Among 10 crystals of three elements, we look for a band gap of 0.527 eV within 0.080 eV, running LDA calculations in SIESTA 5.4.2 for one candidate at a time. These calculations start from structures that we relax beforehand with PBE. We already know the mean atomic mass of all candidates, as the following table shows.

| candidate | mean atomic mass (u) |
|---|---|
| Fe3Ni5Pt2 (C2/m) | 85.1 |
| CuAg11Sn4 (Pmm2) | 107.8 |
| MgNb2O6 (P4_2/mnm) | 34.0 |
| TiWO5 (I4mm) | 44.5 |
| MgZnO2 (Amm2) | 30.4 |
| HfSi5N8 (I-4) | 30.8 |
| Al2Ni9Pd (P4/mmm) | 57.4 |
| Co2AgIr (P3m1) | 104.5 |
| Mn2GaAu (P4/mmm) | 94.1 |
| GaAlSb2 (P-4m2) | 85.1 |

For crystals of three elements, earlier results show that the band gap mostly falls as the mean atomic mass rises, with a higher mean atomic mass giving a smaller band gap. This steers the search. The search begins with GaAlSb2. Its band gap is 0.214 eV. We are below the target and move to a lower mean atomic mass: Al2Ni9Pd, at 57.4 u, yields 0.000 eV. This time the rule of thumb fails: Al2Ni9Pd moves the result away from the target. We keep in mind that mean atomic mass is not all that counts and go on. To bring the value up, we take TiWO5, a crystal with a lower mean atomic mass of 44.5 u. The result is 0.562 eV. This is the crystal in question, and the search ends after three runs.